Which pressure gives Ag (P6_3/mmc) the mean nearest-neighbour distance we want?

For Ag (P6_3/mmc), the aim is a mean nearest-neighbour distance of 2.800 Å, within 0.002 Å. The question is what pressure gets there, and LDA calculations in CP2K 2026.2 answer it. Not every setting is open to calculation. Runs can be carried out at 0, 2.5, 5 and 7.5 GPa only.

Starting at 0 GPa, the calculation gives 2.845 Å. The result so far is too high, and physics points the way: pressure usually brings the atoms closer together. Moving accordingly to 5 GPa gives 2.814 Å.

Drawing a straight line through the last two results points to roughly 7.3 GPa. The closest setting on offer, 7.5 GPa, yields 2.800 Å. That is within the tolerance, so the search ends after three runs.

All the runs mentioned so far appear in the table below, listed in the order in which they were made.

| pressure (GPa) | mean nearest-neighbour distance (Å) |
|---|---|
| 0 | 2.845 |
| 5 | 2.814 |
| 7.5 | 2.800 |